## The volume per atom of BeBr2 (Ibam) as a function of share of Br replaced by Cl

The question here: at what share of Br replaced by Cl does the volume per atom of BeBr2 (Ibam) reach 21.6 Å³, within 0.2 Å³? We answer it with r2SCAN+D3(BJ) calculations in VASP. In this set of calculations, runs are possible at 0, 25, 50, 75 and 100 % and nowhere in between.

The first run, at 25 %, gives 25.4 Å³. Too high so far. A second run at 75 %, to learn the direction, gives 23.0 Å³. The direction was right, but we are not there yet. At 100 %, further on, we get 21.6 Å³. That is within the tolerance, so the search ends here after three runs.